At which share of Co replaced by Ru does the density of states near the Fermi level of Co3Ni2Si10 (Immm) reach 0.310 states/eV per atom, within 0.009 states/eV per atom? PBE calculations in SIESTA answer this. The set of possible settings consists of 0, 33.3, 66.7 and 100 % and nothing in between.

The search begins at 66.7 %, which gives 0.379 states/eV per atom.
This exceeds the target, and one point cannot tell the direction. A second run at 33.3 % gives 0.310 states/eV per atom.
That is close enough to the target 0.310 states/eV per atom, and the search ends. It takes two runs in total.